Among 12 films with (11-20) faces, we seek one with an ionisation energy of 4.86 eV to within 0.06 eV, calculating the ionisation energy with PBEsol in GPAW 26.7.0 with local orbitals for one candidate at a time. The geometries used here were obtained from earlier relaxations with r2SCAN.

For each candidate, the band gap is already available from earlier calculations and is reported below.

```json
[
  {"candidate": "YTeCl(11-20)", "crystal structure": "P6_3mc", "film": "6.4 Å", "band gap (eV)": 1.47},
  {"candidate": "Ge5C(11-20)", "crystal structure": "P3m1", "film": "3.8 Å", "band gap (eV)": 0.40},
  {"candidate": "Si2Ge2SnC(11-20)", "crystal structure": "P3m1", "film": "3.8 Å", "band gap (eV)": 0.62},
  {"candidate": "HgCdTe2(11-20)", "crystal structure": "P3m1", "film": "4.6 Å", "band gap (eV)": 2.08},
  {"candidate": "SiGe(11-20)", "crystal structure": "wurtzite", "film": "3.9 Å, H-capped", "band gap (eV)": 3.12},
  {"candidate": "ZnHgTeSe(11-20)", "crystal structure": "P3m1", "film": "6.5 Å", "band gap (eV)": 1.39},
  {"candidate": "Li2HCl(11-20)", "crystal structure": "R-3m", "film": "15.0 Å", "band gap (eV)": 3.70},
  {"candidate": "Zn2BeS3(11-20)", "crystal structure": "P3m1", "film": "5.5 Å", "band gap (eV)": 2.61},
  {"candidate": "SrGaSiH(11-20)", "crystal structure": "P3m1", "film": "8.3 Å", "band gap (eV)": 0.51},
  {"candidate": "MgHgSe2(11-20)", "crystal structure": "R3m", "film": "4.3 Å", "band gap (eV)": 2.07},
  {"candidate": "Si2GeSnC2(11-20)", "crystal structure": "P3m1", "film": "3.5 Å", "band gap (eV)": 0.90},
  {"candidate": "CdS(11-20)", "crystal structure": "wurtzite", "film": "10.3 Å", "band gap (eV)": 1.70}
]
```

In the case of films with (11-20) faces, earlier work shows that a larger band gap is largely associated with a higher ionisation energy, and the search is steered accordingly.

The initial calculation, for HgCdTe2(11-20), returns an ionisation energy of 5.33 eV. With the value too high, a smaller band gap is sought, and ZnHgTeSe(11-20) (1.39 eV) is selected. It returns 5.53 eV. With ZnHgTeSe(11-20), the result diverges from the target despite the rule of thumb, suggesting that factors other than the band gap also play a role. The search goes on. Since the result lies above the target, the next candidate should have a smaller band gap. The choice is SrGaSiH(11-20) (0.51 eV), giving 3.95 eV. Joining the two most recent results with a straight line indicates a band gap of roughly 1.02 eV. Si2GeSnC2(11-20), at 0.90 eV, is the closest remaining choice and returns 4.99 eV. A straight line through the last two results places the target at a band gap of about 0.85 eV. Of the remaining candidates, Si2Ge2SnC(11-20) (0.62 eV) comes closest and gives 4.87 eV. The result agrees with 4.86 eV within the tolerance, so this crystal is the one sought.